The question was at which pressure the lattice parameter b of GaB3As2N2 (Pmm2) would reach 6.11 Å, within 0.03 Å. Calculations with rVV10 in VASP were used to answer it. Calculations could be performed at 0, 2, 4 and 6 GPa, and at these settings alone.

The value obtained in the first run, at 0 GPa, was 6.66 Å. So far the result had been too high. It is known that pressure usually shortens the lattice parameters. The search therefore moved to 2 GPa, and this gave 6.35 Å.

A linear estimate from the last two runs placed the target near 3.5 GPa. The run was made at the nearest available setting, 4 GPa, and gave 6.13 Å. With this value inside the tolerance, the search was complete after three runs.